Our question: at what pressure does the lattice parameter a of GeC (wurtzite) reach 3.2321 Å, within 0.0010 Å? We answer it with GFN1-xTB calculations in tblite. The available settings are 0, 1.5, 3 and 4.5 GPa. No values in between can be computed here.

The first run is at 0 GPa. It gives 3.2616 Å. So far the value is too high. Since pressure usually shortens the lattice parameters, the search moves to 3 GPa. That run gives 3.2417 Å. Fit a straight line to the last two points. The target falls at roughly 4.4 GPa. So we run at 4.5 GPa, the nearest setting. We get 3.2322 Å. That meets the target of 3.2321 Å. The answer is 4.5 GPa, with 3.2322 Å. It took three runs.